At which biaxial strain in the (001) plane does the volume per atom of ZrCo2 (cubic Laves) reach 13.468 Å³, within 0.010 Å³? We answer this with r2SCAN calculations in VASP. The choice is limited to 0, +0.5, +1 and +1.5 %, the only settings at which runs can be made.

The search begins at 0 %, which gives 13.328 Å³.

The current value is too low. Since stretching a crystal usually gives it more volume, we choose +1 %, and the result is 13.464 Å³. The result is within the tolerance, so no more runs are needed. The search took two runs.